For SrF2 (fluorite), the question is which biaxial strain in the (110) plane brings the in-plane stress to -1.751 GPa, within 0.200 GPa. This is answered by calculations with PBE+D3(BJ) in SIESTA. Runs are limited to -1.6, -0.8, +0.8 and +1.6 %, and no intermediate settings are available.

At -1.6 %, the starting point, the result is -2.150 GPa. So far the value is too low. It is known that more stretching needs more tensile stress. The search therefore moves to -0.8 %, which gives -1.024 GPa. None of the available settings gives a result within the tolerance of the target value. The target, -1.751 GPa, lies between the results for -1.6 % and -0.8 %, which are adjacent settings. The closest result is -2.150 GPa, for -1.6 %, and a straight line between the two results meets the target at about -1.32 %.